**Finding the pressure that gives Al3Ga2InN6 (Cm) the wanted lattice parameter c**

Problem: at which pressure does the lattice parameter c of Al3Ga2InN6 (Cm) reach 7.583 Å, to within 0.010 Å? We answer this with MACE-MPA-0 calculations in MACE 0.3.16. Keep in mind that calculations are available only at 0, 4, 8 and 16 GPa, so the answer has to be one of these settings.

At 16 GPa, the first calculation yields 7.494 Å.
So far the result is too low. Recall that pressure usually shortens the lattice parameters. Following that, we try 8 GPa next and obtain 7.587 Å.
That is within the tolerance, which ends the search after two runs.
For the record, interpolation between the runs places exactly 7.583 Å near 8.34 GPa.